### Search among crystals of space group Amm2 for a given effective hole mass

Using PBE in VASP 6.6.1, candidates from 12 crystals of space group Amm2 are calculated one after another to find an effective hole mass of 0.30 mₑ, within 0.05 mₑ. From earlier calculations, the minimum direct gaps of the candidates are as follows.

```
candidate   minimum direct gap (eV)
MgCd2HgSe4                     0.32
ScTaSn2O6                      2.56
Na4SeS                         1.36
Mg3Cd5Te8                      1.15
MgNb2SnO8                      2.12
NbInGe2O6                      2.80
Al2Ga2AsP3                     1.41
Sr2TiSnO6                      3.09
MgCd2HgS4                      0.84
ZrSiSn2O6                      2.04
Ag5PS4Cl2                      1.62
Mg2ZnCdO4                      1.54
```

Guiding the choice is a trend seen in earlier results for crystals of space group Amm2, where a larger minimum direct gap mostly goes with a larger effective hole mass.

1. Starting with MgCd2HgSe4, the calculation gives 0.13 mₑ.
2. The value lies below the target, so the search turns to a larger minimum direct gap and takes MgCd2HgS4, at 0.84 eV. This gives 0.29 mₑ.

With this result, the crystal sought has been found.